# Finding the biaxial strain in the (100) plane that gives Si5GeN8 (Pm) a chosen maximum zone-centre phonon frequency without LO shift

The aim here is to find the biaxial strain in the (100) plane at which the maximum zone-centre phonon frequency without LO shift of Si5GeN8 (Pm) reaches 1122 cm⁻¹, to within 3 cm⁻¹. This was done with calculations using r2SCAN in the unnamed code. For this part of the report, the only settings that could be modelled were -3.6, -2.4, -1.2 and 0 %.

At -2.4 %, the first calculation gives 1102 cm⁻¹.

Since this is too low and a single run gives no direction, a second run followed at -3.6 %, giving 1123 cm⁻¹.

Since this is within the tolerance, the search stopped at this point, having taken two runs.